The aim was to find the share of Ba replaced by Sr at which the volume per atom of Ba3ZrTi2O9 (P-3m1) reached 13.08 Å³, within 0.05 Å³. This was done with PBEsol calculations in ABINIT. Runs could be performed only at 0, 33.3, 66.7 and 100 %.

At 66.7 %, the first run gave 12.73 Å³.

The value lay below the target, but one run did not indicate the direction of change. A second run at 33.3 % gave 12.95 Å³.

A straight line through the last two runs reached the target at about 14 %. The nearest available setting was 0 %, which gave 13.19 Å³.

No setting met the tolerance. The neighbouring settings 0 % and 33.3 % bracketed the target of 13.08 Å³, and the nearer result came from 0 %, at 13.19 Å³. Linear interpolation between them placed the target at about 15 %.